Question: what pressure gives La (P6_3/mmc) a basal-plane Drude plasma energy of 3.99 eV, within 0.01 eV? The runs below use PBEsol as implemented in the unnamed code. Runs are available at 0, 0.5, 1, 1.5 and 2 GPa and at no other settings.

The first run, at 0 GPa, gives 3.95 eV.

My first run used the setting at one end of the range, and its result came out too low. That leaves only settings on one side, so I ran 0.5 GPa next, which gives 4.01 eV.

I stop here without a hit. The target, 3.99 eV, falls between the results for the adjacent settings 0 GPa and 0.5 GPa, and neither result is close enough. I record 0.5 GPa as the closest, with 4.01 eV, and a linear estimate of about 0.33 GPa for the point where 3.99 eV would be reached.